A search among crystals that contain aluminium for a given formation energy

One of 11 crystals that contain aluminium with a formation energy of -0.3379 eV/atom, within a tolerance of 0.0800 eV/atom, is sought. The candidates are calculated in turn with r2SCAN, using VASP 6.6.1.

For each candidate, the mean nearest-neighbour distance has already been calculated. The values are given below.

```
candidate            mean nearest-neighbour distance (Å)
ZrAl2O5 (Cmcm)                                    1.8826
Al4NiPt2Rh (Cmmm)                                 2.5505
Al8In2Sb2As3P5 (Cm)                               2.4360
TiAl2RuW (I4mm)                                   2.6330
AlInAsP (R3m)                                     2.4643
AlCuMo2Se8 (P2)                                   2.4468
LaAlAu2O4 (C2/m)                                  2.0008
Al8FeRuOs2 (Pm)                                   2.5472
ScAlGa2In4O12 (P1)                                1.9389
ZnAlGaSe4 (I-4)                                   2.4144
AlGa2InO6 (R3)                                    1.9297
```

The selection makes use of the observation, from earlier results for crystals that contain aluminium, that a larger mean nearest-neighbour distance is mostly accompanied by a higher formation energy.

A value of -3.4257 eV/atom results for ZrAl2O5, the first candidate. Since the value falls short of the target, a candidate with a larger mean nearest-neighbour distance is chosen, namely TiAl2RuW (2.6330 Å). The calculation yields -0.3774 eV/atom. This crystal meets the target of -0.3379 eV/atom within the tolerance and is thus the one that was sought. The search required two runs.